Screening crystals that contain silicon by estimated Vickers hardness

We search 14 crystals that contain silicon for one with an estimated Vickers hardness of 10.9 GPa, within 0.6 GPa. Each candidate is calculated in turn with r2SCAN in VASP. The table below lists the mean nearest-neighbour distance of each candidate, taken from earlier calculations.

```
candidate     structure  mean nearest-neighbour distance (Å)
Si7Ge                Pm                                2.355
Si3Ge5             Amm2                                2.400
Si2GeSn           P-4m2                                2.474
Si3C              P-4m2                                2.061
Si7C               Amm2                                2.143
Si7Sn             P-4m2                                2.394
Si3Sn              Fmm2                                2.418
Al2InSi3C3N3       P31m                                1.863
SiSn3             P-4m2                                2.690
SiGe2Sn           P-4m2                                2.488
Si5Sn              P3m1                                2.386
Si6Ge5C            P31m                                2.187
Si4GeSn3          P-43m                                2.505
Si2SnC3          P6_3mc                                1.916
```

Earlier work on crystals that contain silicon shows that their estimated Vickers hardnesses mostly fall as their mean nearest-neighbour distances grow, so the mean nearest-neighbour distance of a candidate is a fair guide to its estimated Vickers hardness.

For SiSn3, the first candidate, the estimated Vickers hardness is 4.8 GPa. Too low, so we pick a smaller mean nearest-neighbour distance. For Si3Ge5, with 2.400 Å, we get 7.1 GPa. Linear estimation from the last two results points to a mean nearest-neighbour distance of about 1.921 Å. Next is Si2SnC3, closest at 1.916 Å, giving 21.7 GPa. A straight line through the last two results puts the target at a mean nearest-neighbour distance of about 2.274 Å. Of the crystals left, Si7Ge comes nearest, at 2.355 Å, and gives 10.2 GPa. Since the value is too low, we move to Si6Ge5C, which has a smaller mean nearest-neighbour distance (2.187 Å). The result is 11.2 GPa. The search ends here, since this crystal is the one sought.